Finding a crystal with a target elastic constant C13 among crystals of four elements

The aim was to find, among 10 crystals of four elements, a crystal whose elastic constant C13 is 29.85 GPa to within 0.60 GPa. Each candidate was calculated separately using Stillinger-Weber in LAMMPS.

From earlier calculations, the mean nearest-neighbour distance is already available for all candidates:

| candidate | structure | mean nearest-neighbour distance (Å) |
|---|---|---|
| Zn2CdHgSe4 | R3m | 2.5045 |
| Zn5CdTe3Se3 | P3m1 | 2.5302 |
| Zn5CdSe4S2 | R3 | 2.4159 |
| Cd3TeSeS | P3m1 | 2.6037 |
| Hg6TeSeS4 | P3m1 | 2.5627 |
| Zn6CdTe4Se3 | R3m | 2.5466 |
| Zn2Cd4SeS5 | P3m1 | 2.4447 |
| ZnCd2HgTe4 | P-4m2 | 2.7464 |
| Zn8TeSe3S4 | P3m1 | 2.4023 |
| CdHg7Te2S6 | P3m1 | 2.5620 |

The choice of the next candidate is guided by earlier results for crystals of four elements, in which a larger mean nearest-neighbour distance mostly coincided with a lower elastic constant C13. The first candidate is Zn2CdHgSe4, with a calculated elastic constant C13 of 36.61 GPa. The value is too high. Moving to a larger mean nearest-neighbour distance, the next candidate was Cd3TeSeS, with 2.6037 Å, and it gave 30.04 GPa. The target is met by Cd3TeSeS, with 30.04 GPa. In total, two runs were needed.